Which of the crystals that contain antimony has the volume per atom we are after

Which of the 13 crystals that contain antimony has a volume per atom of 23.7 Å³, give or take 0.9 Å³? I checked one candidate at a time with PET-OMat-S calculations in UPET.

Below is the mean atomic mass of each candidate, which was known beforehand.

| candidate | structure | mean atomic mass (u) |
|---|---|---|
| In4Sb3N | P3m1 | 104.8 |
| AlBSb2 | P-4m2 | 70.3 |
| Ga5SbAs2P4 | Cm | 62.0 |
| AlIn3Bi2Sb2 | Cm | 129.1 |
| Ta2NbSbO10 | Cm | 52.6 |
| CdSb4 | P2_1/c | 119.9 |
| Ga2In2SbP3 | Pmm2 | 73.0 |
| In5BiSb4 | Cm | 127.0 |
| FeRu6Sb | P4/mmm | 98.0 |
| ZnFe2HgSb4 | P-3m1 | 108.1 |
| Rb3SbBr6 | Fm-3m | 85.8 |
| AlIn2B2Sb5 | C222_1 | 88.7 |
| AlSb2P3 | I-4m2 | 60.6 |

The guide here was a trend from earlier results for crystals that contain antimony, in which a higher mean atomic mass mostly comes with a larger volume per atom.

Starting with In5BiSb4, I got a volume per atom of 37.3 Å³. The value was above the target. Going to a lower mean atomic mass meant AlIn2B2Sb5, at 88.7 u, which gave 27.2 Å³. Going by a straight line through the last two results, a mean atomic mass of about 75.4 u should hit the target. That made Ga2In2SbP3, with 73.0 u, the next choice, and it gave 25.7 Å³. Too high, so I picked AlBSb2, whose mean atomic mass of 70.3 u is lower. Its result was 24.1 Å³. That matches the target of 23.7 Å³, so the search among the crystals ended here after four runs.